We looked for the biaxial strain in the (11-20) plane that brings the onset of strong absorption of MgSiO3 (R-3) to 8.47 eV, with a tolerance of 0.04 eV, using HSE06 in VASP. The runs were limited to -3, -1.5, 0, +1.5 and +3 %, so no other settings were available to us.

The run at 0 % comes out at 8.84 eV. The value is above the target, but from a single run we do not know in which direction to move. A second run at -1.5 % gives 9.15 eV. A linear estimate based on the last two runs gives about +1.8 %. We ran +1.5 %, as close to that as possible, and obtained 8.59 eV. The direction was right but the step too short. At +3 %, further along, the result is 8.37 eV. In the end no setting worked. The settings +1.5 % and +3 % are neighbours, and 8.47 eV falls between their results, yet both miss the tolerance. The nearest is +3 %, giving 8.37 eV, and a linear interpolation puts the target at roughly +2.3 %.